InAgSe2 (I-42d): finding the share of In replaced by Al that gives the wanted lattice parameter b

Goal for InAgSe2 (I-42d): find the share of In replaced by Al that gives a lattice parameter b of 8.59 Å, to within 0.01 Å. Runs are done in UPET 0.3.1 at the PET-OMat-S level. The available settings are 0, 25, 50, 75 and 100 %, and no others can be run.

Starting at 100 %, the calculation gives 8.54 Å. Too low on the first run, which already used an extreme setting. The remaining choices all lie on one side. Trying 75 %: 8.59 Å. Result accepted: 75 % gives 8.59 Å, close enough to 8.59 Å, after two runs.